Using PBE in CP2K 2026.2, I looked for the pressure that brings the mean nearest-neighbour distance of RuGeSe4 (Cmmm) to 2.508 Å, to within 0.001 Å. Keep in mind that we can run it at 0, 0.5, 1 and 2 GPa, and at no other setting.

Starting at 0 GPa, the result was 2.517 Å. The value so far is too high. Since pressure usually brings the atoms closer together, the next setting belongs on the side that corrects this, so I tried 0.5 GPa, which gives 2.512 Å. A linear estimate from the last two runs gives about 0.90 GPa. The next run was therefore at 1 GPa, the nearest available setting, with a result of 2.508 Å. That meets the target within the tolerance, so there was no need to go further. In all, the search used three runs.

I have collected all of these runs in the table below, kept in the order in which they were made.

| pressure (GPa) | mean nearest-neighbour distance (Å) |
|---|---|
| 0 | 2.517 |
| 0.5 | 2.512 |
| 1 | 2.508 |